Here we search for the pressure that gives NbN (WC type) a maximum zone-centre phonon frequency without LO shift of 560 cm⁻¹, within 2 cm⁻¹. Each run is a calculation with PET-OMAD-S in UPET. Only the settings 0, 2.5, 5 and 10 GPa can be used for the runs, so we have to pick from this list.

At 10 GPa, the first calculation gives 578 cm⁻¹. Here is what we know so far: the first run used the end of the range, and its value is too high. The remaining settings all lie on one side of it. Trying 5 GPa next, we get 559 cm⁻¹. Good, that lies within the tolerance of the target value. The search ends here.